Locating a prescribed defect formation energy within a set of nitrogen interstitials in crystals that contain platinum

Out of 9 nitrogen interstitials in crystals that contain platinum, one is sought whose defect formation energy equals 2.26 eV within 0.08 eV. The defect formation energy is computed candidate by candidate with MACE-MPA-0 in MACE 0.3.16. The table below lists the maximum shift of a host atom for each candidate. These values come from earlier calculations.

```
candidate    crystal structure                            defect  max. shift of a host atom (Å)
PdPt3Si4                    Pm  N interstitial, cell of 33 atoms                            0.4
Al3CuPt                   P3m1  N interstitial, cell of 31 atoms                            0.3
Pt                         fcc  N interstitial, cell of 28 atoms                            0.2
ScPt3               Cu3Au type  N interstitial, cell of 33 atoms                            0.1
Zn2Pt             antifluorite  N interstitial, cell of 25 atoms                            1.3
CuPt                      R-3m  N interstitial, cell of 33 atoms                            0.1
YPt2               cubic Laves  N interstitial, cell of 25 atoms                            0.5
La2AuPt3Si4               Amm2  N interstitial, cell of 31 atoms                            0.2
Sc2MnPt9                P4/mmm  N interstitial, cell of 25 atoms                            0.1
```

For nitrogen interstitials in crystals that contain platinum, the defect formation energy has mostly decreased as the maximum shift of a host atom increased in earlier results. The choice of the next candidate follows this pattern. The calculation begins with the N interstitial in PdPt3Si4 and yields 0.61 eV. Since the result is too low, a candidate with a smaller maximum shift of a host atom is chosen. The N interstitial in ScPt3 has a maximum shift of a host atom of 0.1 Å and gives 2.22 eV. This is the crystal that was looked for. No further candidate needs to be examined.